The goal is a volume per atom of 15.76 Å³, within 0.02 Å³, for TaAl10W (P312), and the setting we vary is the strain along [11-20] under uniaxial stress. All runs use PBE in VASP. Only the settings -2.4, -1.2, 0, +1.2 and +2.4 % are available for runs, so the search is limited to these.

At 0 %, the first calculation yields 15.87 Å³. Our current value is too high. Physics points the way here: stretching a crystal usually gives it more volume. Following that, we moved to −2.4 % and obtained 15.67 Å³. A linear estimate based on the last two runs suggests about −1.3 %, so the next run is at −1.2 %, which comes out at 15.77 Å³. The result is within the tolerance, which completes the search after three runs.